# MnFeNi3Pd3 (P-4m2): setting the density by biaxial strain in the (001) plane

The task: find the biaxial strain in the (001) plane at which the density of MnFeNi3Pd3 (P-4m2) comes to 10.134 g/cm³, within 0.030 g/cm³. The runs use PBEsol in VASP. Only a limited set of settings is available. It consists of -4.5, -3, -1.5 and 0 %.

Run one is at −3 %. It yields 10.337 g/cm³. Here the result is too high. It is known that stretching a crystal usually lowers its density. Following this, we try −1.5 %. It yields 10.193 g/cm³. Right direction, too short a step. We go on to 0 % and get 10.057 g/cm³. No setting meets the tolerance. The target of 10.134 g/cm³ lies between the results for −1.5 % and 0 %, which are neighbours. Neither is close enough. The closest is −1.5 %, with 10.193 g/cm³. A straight line between the two results reaches the target at about −0.8 %.